**Searching crystals of two elements for a chosen formation energy**

The task is to find which of 10 crystals of two elements comes to a formation energy of -0.8067 eV/atom, allowing 0.1000 eV/atom. The candidates are calculated with N12 in VASP 6.6.1, one at a time. The following table gives the mean atomic mass of all candidates, which is known beforehand.

```
candidate           mean atomic mass (u)
GaAs (zinc blende)                 72.32
AlN (rock salt)                    20.49
ZrO2 (fluorite)                    41.07
Zr6C5 (C2/m)                       55.22
Ta6C5 (C2/m)                      104.16
Na2O (rutile)                      20.66
GaAs (wurtzite)                    72.32
ZrO2 (rutile)                      41.07
In2Co (I4/mcm)                     96.19
ZrO2 (I4_1/amd)                    41.07
```

Previous results for crystals of two elements indicate that the formation energy is mostly higher where the mean atomic mass is higher. This relation guided the search. The first calculation is for In2Co and gives -0.0870 eV/atom. This is too high, so the next candidate has a lower mean atomic mass: GaAs (zinc blende), with 72.32 u. It gives -0.3393 eV/atom. A straight line through the two latest results points to a mean atomic mass near 28.10 u. The remaining candidate closest to this is Na2O (20.66 u). The calculation yields -1.0722 eV/atom. The result lies below the target, so ZrO2 (fluorite) is tried next, as its mean atomic mass is higher (41.07 u). It gives -3.3751 eV/atom. Against the rule of thumb, ZrO2 (fluorite) gives a value further from the target. So the mean atomic mass is only a rough guide, and more candidates are tried. Since the result is below the target, a crystal with a higher mean atomic mass is chosen next. This is Zr6C5, whose mean atomic mass is 55.22 u, and it gives -0.8501 eV/atom. With this value inside the tolerance, this crystal is the one that was looked for.